We want the biaxial strain in the (0001) plane at which BaCu4As2 (R-3m) has an in-plane stress of 2.9 GPa. A tolerance of 0.3 GPa is allowed. The runs use r2SCAN in VASP. Only -1.6, -0.8, +0.8 and +1.6 % can be used as settings.

First run: -0.8 %. Result: -1.6 GPa.

We try +1.6 % next, because the value is too low and more stretching needs more tensile stress. The run gives 2.9 GPa.

This is within the tolerance. The search ends after two runs.